**Which of the crystals of space group Cm reaches a target minimum direct gap**

Among 14 crystals of space group Cm, we look for a crystal whose minimum direct gap equals 0.44 eV within 0.10 eV. Each candidate is calculated in turn with r2SCAN in VASP. Before these calculations, the crystal structures are relaxed with PBEsol. For every candidate, the mean atomic mass is already known and appears in the following table.

\begin{tabular}{lr}
\hline
candidate & mean atomic mass (u) \\
\hline
Hg4Te2SeS & 146 \\
Ge3TeSeS & 76 \\
Al2GaSb2As & 74 \\
MgZnSi2O6 & 24 \\
MgZnSn2O6 & 42 \\
MgZnGe2O6 & 33 \\
Al2GaInN4 & 37 \\
ScInO3 & 42 \\
LuAl2InO6 & 44 \\
GaIn3P4 & 67 \\
AlGa2InP4 & 51 \\
MgZnCd3Te5 & 106 \\
Y2AlGaO6 & 37 \\
ZnSiO3 & 28 \\
\hline
\end{tabular}

We rely on earlier results for crystals of space group Cm, in which a higher mean atomic mass mostly accompanies a smaller minimum direct gap, to select among the candidates.

The first candidate, MgZnGe2O6, gives 2.43 eV. Being above the target, this points to a crystal with a higher mean atomic mass, and Ge3TeSeS, at 76 u, yields 0.42 eV. The result identifies this crystal as the one sought.